We look for the biaxial strain in the (001) plane that brings the effective hole mass of YTaO4 (P2/c) to 2.07 mₑ, with a tolerance of 0.01 mₑ. The calculations use PBEsol as implemented in VASP. We can run calculations at -1.2, 0, +1.2 and +2.4 %, and at no other settings.

We start at 0 %, which gives 1.86 mₑ. The result lies below the target. To learn which way to go, we add a run at +1.2 %, which gives 1.93 mₑ. We are heading in the right direction but are not there yet. A run at +2.4 %, further along, gives 2.07 mₑ. At +2.4 % the result of 2.07 mₑ is close enough to 2.07 mₑ, so we stop here after three runs.